At which strain along [100] under uniaxial stress does the mean nearest-neighbour distance of MgZnO2 (Pmc2_1) reach 1.9611 Å, within 0.0004 Å? We answer this with r2SCAN calculations in VASP. We can run calculations only at -1.6, -0.8, 0, +0.8 and +1.6 %.

The first run, at 0 %, gives 1.9639 Å.

The current result is too high, and stretching a crystal usually moves its atoms apart. The next run therefore uses -1.6 % and yields 1.9599 Å.

A straight line through the two latest results meets the target near -1.12 %, so the next run uses -0.8 % and returns 1.9618 Å.

The search ends without a match. -1.6 % and -0.8 % are adjacent settings whose results enclose the target of 1.9611 Å, but neither lies within the tolerance. The best result comes from -0.8 %, which gives 1.9618 Å. Interpolating linearly, the target corresponds to about -1.09 %.